Adjustment of biaxial strain in the (0001) plane to set the volume per atom of GaIn3Te2Se2 (P3m1)

Target: a volume per atom of 30.686 Å³ for GaIn3Te2Se2 (P3m1), to within 0.040 Å³. Variable: biaxial strain in the (0001) plane. Calculations: PBE+D3(BJ), GPAW. Calculations are available only at 0, +0.5, +1 and +1.5 %.

An initial calculation at +0.5 % gives 30.799 Å³.

The result is too high. The next setting, 0 %, was taken on the side indicated by the fact that stretching a crystal usually gives it more volume. It gave 30.620 Å³.

The search ends without a match. Settings 0 % and +0.5 % are neighbours and their results enclose 30.686 Å³, yet both fall outside the tolerance. Closest: 0 %, 30.620 Å³. Interpolated setting for the target: about +0.18 %.